At which pressure does the minimum direct gap of RbBr (rock salt) come to 4.204 eV, within 0.020 eV? This is determined here by calculations with PBE+SOC, carried out in Quantum ESPRESSO. Runs can be performed at 0, 0.5, 1 and 2 GPa, and at no settings in between.

We start at 2 GPa, where the calculation yields 4.342 eV. The opening run sat at one end of the available settings, and the value it produced was too high. The remaining candidates all lie on one side, so 0.5 GPa comes next. Its result is 4.125 eV. According to a straight line through the previous two runs, the target lies at about 1.05 GPa. At 1 GPa, the setting closest to this, the calculation gives 4.205 eV. Since this falls within the tolerance, the search is finished.